We determine the thickness of a film with (010) faces at which GaIn3N4 (Cm) has a mean nearest-neighbour distance of 2.0143 Å. The tolerance is 0.0030 Å. Calculations use PBEsol as implemented in VASP 6.6.1. Calculations are available only at 3.4, 5.2, 6.9 and 8.6 Å.

We start at 5.2 Å. This gives 2.0001 Å. This value is too low. One run does not show the direction, so we try 6.9 Å. It gives 2.0006 Å. The change moved toward the target but fell short. The next run goes further, to 8.6 Å. This yields 2.0147 Å. The target, 2.0143 Å, is thus met within the tolerance. In total the search took three runs.